We want the biaxial strain in the (010) plane at which the minimum direct gap of WMo3Te8 (Pmm2) comes to 0.767 eV, give or take 0.007 eV, and we are finding it with rev-vdW-DF2 in VASP 6.6.1. We can carry out the calculations at -1.6, -0.8, 0, +0.8 and +1.6 %, and at no other settings.

First up is the run at 0 %, which gives 0.814 eV. Since the value is too high and one run can't show the direction, we checked +1.6 % as well, which gives 0.878 eV.

Following a straight line through the last two runs, the target should be near −1.17 %. At −0.8 %, the nearest setting available, we get 0.768 eV. That result falls inside the tolerance, which completes the search.

For reference, the full set of runs follows in the order they were carried out.

| strain (%) | minimum direct gap (eV) |
|---|---|
| 0 | 0.814 |
| 1.6 | 0.878 |
| −0.8 | 0.768 |